The question is at which biaxial strain in its plane the density of states near the Fermi level of ReMoSe2S2 (single layer) reaches 0.551 states/eV per atom, within 0.006 states/eV per atom. Calculations with PBE in GPAW answer it. Each run must use one of the settings -1.6, -0.8, 0, +0.8 and +1.6 %.

A first calculation at 0 % yields 0.519 states/eV per atom. This is too low. One run does not show which way to go. A second run at −1.6 % gives 0.463 states/eV per atom. Drawing a straight line through the last two results gives about +0.91 %. The closest setting available is +0.8 %. It yields 0.554 states/eV per atom. This value counts as a match for the target of 0.551 states/eV per atom. The search ends here.